Which strain along [100] under uniaxial stress puts the minimum direct gap of Rb4SiO4 (P-1) at 3.436 eV, within 0.007 eV? Calculations with r2SCAN in GPAW 26.7.0 settle it. Runs are only available at -3, -2, -1 and 0 %.

At 0 % the result is 3.295 eV.

The value from the first run, at the edge of the available settings, is too low. That leaves one direction only, and -2 % gives 3.385 eV.

A straight line through the last two runs reaches the target at about -3.1 %. The nearest available setting is -3 %, which gives 3.435 eV.

Close enough to 3.436 eV, so that ends the search after three runs.